### Formation energy of Cd4Se3S (P-43m) as a function of share of Se replaced by Te

Target: a formation energy of -0.4400 eV/atom ± 0.0090 eV/atom for Cd4Se3S (P-43m), by adjusting the share of Se replaced by Te. Calculations: PBEsol, VASP 6.6.1. Only the settings 0, 33.3, 66.7 and 100 % are available for runs.

We start at 100 % and obtain -0.4130 eV/atom. 33.3 % is tried next and gives -0.5099 eV/atom. It was the only direction left, because the first run used an extreme setting and its value was too high.

A linear estimate from the last two points puts the target near 81 %. We run at 66.7 %, the closest setting, and get -0.4577 eV/atom. No setting reaches the target. 66.7 % and 100 % are neighbouring settings whose results bracket -0.4400 eV/atom, but neither lies within the tolerance. The closer one is 66.7 %, with -0.4577 eV/atom. A straight line between the two results reaches the target at about 80 %.